At which strain along [1-100] under uniaxial stress does the volume per atom of WMo3 (R-3m) reach 16.011 Å³ within 0.010 Å³? Determined by calculations with PBE in VASP 6.6.1. The available settings are limited to -2.4, -1.2, 0, +1.2 and +2.4 %.

At +2.4 %: 16.055 Å³. The result is too high, and stretching a crystal usually gives it more volume. The search therefore continues with +1.2 %, giving 15.982 Å³. No setting meets the target of 16.011 Å³. The neighbouring settings +1.2 % and +2.4 % bracket it, but neither is within tolerance. Closest is +1.2 % with 15.982 Å³. A linear interpolation reaches the target at about +1.7 %.